## Picking a crystal from crystals of space group P2 by its formation energy

In this example we had 12 crystals of space group P2 and wanted to find one with a formation energy of -0.3795 eV/atom, within 0.0700 eV/atom. We calculated the formation energy with PBEsol in VASP 6.6.1, one candidate at a time. Earlier calculations had given us the volume per atom for each candidate. The table below lists them.

<table>
<tr><th>candidate</th><th>volume per atom (Å³)</th></tr>
<tr><td>NaInW2O8</td><td>12.188</td></tr>
<tr><td>TaNbAl2O8</td><td>10.040</td></tr>
<tr><td>ZrSn3O8</td><td>12.072</td></tr>
<tr><td>ZrHfCo3NiSi4</td><td>13.120</td></tr>
<tr><td>MgHgW2O8</td><td>12.047</td></tr>
<tr><td>Hf3SnS8</td><td>21.456</td></tr>
<tr><td>SiGeSnS6</td><td>29.866</td></tr>
<tr><td>AuW2SbO8</td><td>13.276</td></tr>
<tr><td>GaInHgS4</td><td>23.733</td></tr>
<tr><td>Cd2TeSe</td><td>27.395</td></tr>
<tr><td>AuSbTe2O8</td><td>14.921</td></tr>
<tr><td>TaNbSi4</td><td>14.345</td></tr>
</table>

Our choice was guided by earlier results for crystals of space group P2. In those, a larger volume per atom had mostly come with a higher formation energy.

We began with Hf3SnS8 and obtained a formation energy of -1.1866 eV/atom.

The result was below the target. We therefore picked Cd2TeSe, with a larger volume per atom of 27.395 Å³, and got -0.3768 eV/atom.

The value lay within the tolerance, so this crystal was the one, and the search was complete after two runs.